Finding the pressure that gives SiH9C3Cl (P2_1/m) a chosen minimum direct gap

Goal: find the pressure at which the minimum direct gap of SiH9C3Cl (P2_1/m) equals 5.73 eV to within 0.01 eV. Method: rVV10 calculations in the unnamed code. Only the following settings can be used in a run: 0, 0.5, 1 and 1.5 GPa.

Run 1 is at 0 GPa and gives 5.61 eV. The result of the first run, made at the edge of the range of settings, was below the target. This leaves settings on one side only. Of these, 1 GPa is run next, with the result 5.83 eV.

The linear estimate from the last two runs is about 0.55 GPa. At 0.5 GPa, the nearest available setting, the result is 5.73 eV. This result is within the tolerance, and the search ends after three runs.

The runs described in this section appear in the table below, in the order in which they were carried out.

| pressure (GPa) | minimum direct gap (eV) |
|---|---|
| 0 | 5.61 |
| 1 | 5.83 |
| 0.5 | 5.73 |